Question: which of 13 crystals that contain zirconium has a band gap of 4.44 eV, within 0.20 eV? The band gap is calculated one candidate at a time with HSE06 in VASP. The calculations used structures previously relaxed with r2SCAN.

Known mean atomic mass of each candidate:

| candidate | structure | mean atomic mass (u) |
|---|---|---|
| Sr2ZrPbO6 | Fm-3m | 56.97 |
| SrCaZrSnO6 | F-43m | 43.36 |
| SrCaZr2O6 | P4/mmm | 40.61 |
| Zr3Ga | Cu3Au type | 85.85 |
| ZrRhAs | half-Heusler | 89.69 |
| Zr2SnPb3O9 | Amm2 | 71.12 |
| La2Zr2O7 | Fd-3m | 52.02 |
| Zr3HfO8 | Pmm2 | 48.35 |
| ZrCoBi | half-Heusler | 119.71 |
| ZrTiPb2O6 | R3m | 64.95 |
| ZrHf2TiO8 | C2/m | 52.01 |
| ZrTi2N3 | I4/mmm | 38.16 |
| ZrHfSe4 | Pc | 97.60 |

The choice of candidates follows a trend seen earlier for crystals that contain zirconium. Those with a higher mean atomic mass mostly have a smaller band gap.

Run 1, Zr3HfO8: 5.82 eV.

The result is too high. Moving to a higher mean atomic mass, Zr2SnPb3O9 at 71.12 u gives 3.86 eV.

Linear estimate: target near mean atomic mass 64.38 u. ZrTiPb2O6, at 64.95 u, is closest among those left and gives 4.03 eV.

A linear estimate puts the target at a mean atomic mass of about 50.07 u. ZrHf2TiO8 comes nearest with 52.01 u and yields 4.13 eV.

After four runs, no crystal was found. The search rule and the results point to a mean atomic mass from 48.35 u to 52.01 u. No remaining candidate lies in that window. Closest so far: ZrHf2TiO8, with 4.13 eV.